### Locating a desired mean nearest-neighbour distance among crystals of space group P-43m

Which of 15 crystals of space group P-43m comes to a mean nearest-neighbour distance of 2.831 Å, within 0.050 Å? Calculations with r2SCAN in VASP, made one candidate at a time, answer this. The search draws on the known mean atomic mass of each candidate, given in this table.

| candidate | mean atomic mass (u) |
|---|---|
| SiGe4Sn3 | 84.3 |
| Mn3ZnTe4 | 92.6 |
| La3ZnO4 | 68.3 |
| Y4P2Te3 | 88.9 |
| AlB3N4 | 14.4 |
| Mg3SbAsP4 | 43.7 |
| SiC7 | 14.0 |
| V4W4Si3Sn | 95.2 |
| Ga4SbAs3 | 78.2 |
| In4BiSb3 | 129.2 |
| Ga4AsP3 | 55.8 |
| Zr3TiPd4Sn4 | 101.8 |
| In4SbAs3 | 100.7 |
| Nb2Cd3As4 | 91.4 |
| Al4SbAs3 | 56.8 |

Among crystals of space group P-43m, a higher mean atomic mass has mostly gone with a larger mean nearest-neighbour distance in earlier results. This guided the choice of candidates. A first calculation for In4SbAs3 gave 2.682 Å. To bring the value up, I chose Zr3TiPd4Sn4, whose mean atomic mass is higher at 101.8 u. Its result was 2.722 Å. The value was too low. In4BiSb3 has a higher mean atomic mass (129.2 u) and gave 2.855 Å. Its value matches the target of 2.831 Å within the tolerance, so this is the crystal I was looking for.